The effective electron mass of crystals of three elements: a targeted search

The question addressed here is which of 12 crystals of three elements reaches an effective electron mass of 0.691 mₑ, allowing a deviation of 0.020 mₑ. Candidates were calculated singly with optB88-vdW in SIESTA. Values of the minimum direct gap from earlier calculations are available for all candidates and are shown in the table.

```
candidate     structure  minimum direct gap (eV)
Ga3AlN4              Cm                     2.23
RbLaO2             R-3m                     3.47
Zn3SeS2            P3m1                     1.38
B7Sb3P4             R3m                     0.94
PtSnS4             C2/m                     1.18
Cd7Se3S4            R3m                     0.62
NaH2N          P4_2/ncm                     2.45
SbTeI            P2_1/c                     0.87
NaBiO3              R-3                     0.90
WMo3S8            P-6m2                     1.48
NaSrSb     half-Heusler                     1.72
LiScO2         P4_12_12                     4.30
```

For crystals of three elements, earlier results indicate that the effective electron mass is mostly larger where the minimum direct gap is larger. The choice of candidates follows this tendency.

Starting with Cd7Se3S4, the result is 0.084 mₑ.

As the result falls short of the target, the search moves to a larger minimum direct gap. The next candidate, RbLaO2 (3.47 eV), yields 0.681 mₑ.

This crystal meets the target within the tolerance and is the one sought.